Choosing the pressure for CdH6C2 (P2_1/c) to reach a set lattice parameter b

The target is a lattice parameter b of 7.3521 Å for CdH6C2 (P2_1/c), to within 0.0200 Å. Runs with rVV10 in the unnamed code at different values of the pressure are used to locate it. We were able to run the calculations at 0, 2, 4 and 6 GPa, and at no other settings.

The initial setting is 0 GPa, and it gives 7.6341 Å. With the value too high, the choice of the next setting follows from the fact that pressure usually shortens the lattice parameters. Accordingly, 4 GPa is tried next, and it yields 7.3493 Å. The result is close enough to the target of 7.3521 Å, and the search stops after two runs. If the runs are interpolated, 7.3521 Å itself corresponds to roughly 3.96 GPa.